Calculations with PBE in the unnamed plane-wave code were made one candidate at a time to find which of 11 crystals of space group Pmmm had a volume per atom of 21.90 Å³, with a tolerance of 1.00 Å³. The table below lists the mean atomic mass of the candidates, which was known before the search began.

| candidate | mean atomic mass (u) |
|---|---|
| CaB6 | 15.0 |
| Ga3Sb | 82.7 |
| Ga5InP6 | 54.1 |
| Br | 79.9 |
| Ge | 72.6 |
| ZrTi5C6 | 33.6 |
| AlCu3 | 54.4 |
| Ni5Pt | 81.4 |
| BaBr | 108.6 |
| GaSbTe2S | 95.7 |
| CsBe3Ag | 53.6 |

Among crystals of space group Pmmm, a higher mean atomic mass had mostly gone with a larger volume per atom in earlier results. The choice of candidates followed this trend. For CaB6, the first candidate, the volume per atom was 12.42 Å³. As the value was below the target, ZrTi5C6 was calculated next, having a higher mean atomic mass, 33.6 u. It gave 10.69 Å³. For ZrTi5C6, the value moved away from the target rather than toward it. This showed that the mean atomic mass did not decide everything, and the search was continued. Since the result was too low, the search moved to AlCu3, a crystal with a higher mean atomic mass of 54.4 u. Its value was 12.61 Å³. Too low a value led to Ge, whose mean atomic mass of 72.6 u was higher. The calculation gave 22.22 Å³. This result met the target of 21.90 Å³ within the tolerance, so the crystal sought had been identified after four runs.